Using PET-MAD-S 1.6 in UPET 0.3.1, I searched for the biaxial strain in the (10-10) plane at which the calculated density of GeSn2Te2Se (P-3m1) equals 6.204 g/cm³ to within 0.006 g/cm³. Calculations can be carried out only at the following settings: -1.5, -1, -0.5 and 0 %.

I began at -1.5 % and obtained 6.292 g/cm³.

The value obtained so far was too high. Since stretching a crystal usually lowers its density, I chose -1 % as the next setting, which gave 6.257 g/cm³.

Since the change was in the right direction but too small, I pushed further, to -0.5 %, and found 6.223 g/cm³.

A straight line through the last two runs reaches the target at about -0.22 %. The nearest available setting is 0 %, which gave 6.191 g/cm³.

For the adjacent settings -0.5 % and 0 %, the results enclose 6.204 g/cm³ but remain outside the tolerance. I found the closest agreement for 0 %, with 6.191 g/cm³. Linear interpolation between -0.5 % and 0 % suggests that the target corresponds to about -0.20 %.

For reference, I give every run in the following table, in the order in which it was performed.

```
strain (%)  density (g/cm³)
-1.5                  6.292
-1                    6.257
-0.5                  6.223
0                     6.191
```